Pressure required for a given lattice parameter c of Si7SnC8 (Cm)

For Si7SnC8 (Cm), the pressure is varied until the calculated lattice parameter c equals 5.419 Å within 0.004 Å. All runs use r2SCAN in VASP. Only the following settings can be evaluated: 0, 3, 6 and 9 GPa.

At 0 GPa, the initial run gives 5.441 Å. The value so far is too high. Since pressure usually shortens the lattice parameters, the next run uses 6 GPa, which gives 5.392 Å. Drawing a straight line through the two most recent results gives an estimate of about 2.7 GPa. At 3 GPa, the nearest setting available, the value is 5.416 Å. This is within the tolerance of the target, and the search ends.